The task: find one of 10 films with (11-20) faces whose surface energy is 2.0 J/m², within 0.1 J/m². We calculate candidates one by one with PBE in VASP 6.6.1.

Earlier calculations give the mean nearest-neighbour distance of each candidate. The table lists them.

| candidate | crystal structure | film | mean nearest-neighbour distance (Å) |
|---|---|---|---|
| K2Sn2SbAs(11-20) | P3m1 | 4.3 Å | 2.930 |
| CaClF(11-20) | P6_3/mmc | 7.8 Å | 2.432 |
| HfNbC2(11-20) | R-3m | 6.4 Å | 2.114 |
| Al2NiAg(11-20) | R3m | 4.3 Å | 2.532 |
| Y2Pt2BiSb(11-20) | R3m | 7.1 Å | 2.806 |
| WSiC2(11-20) | P6_3mc | 6.2 Å | 1.893 |
| CrN(11-20) | WC type | 6.7 Å | 1.954 |
| LiCoO2(11-20) | R-3m | 5.7 Å | 1.886 |
| GaInAsP(11-20) | P3m1 | 4.1 Å | 2.400 |
| Cu(11-20) | hcp | 7.7 Å | 2.497 |

The choice follows a trend from earlier results for films with (11-20) faces: a larger mean nearest-neighbour distance mostly comes with a lower surface energy.

1. We start with CaClF(11-20). The result is 0.4 J/m².
2. We need a higher value, so we move to a smaller mean nearest-neighbour distance. LiCoO2(11-20) has 1.886 Å and gives 2.0 J/m².

This is within the tolerance of the target, and the search stops after two runs.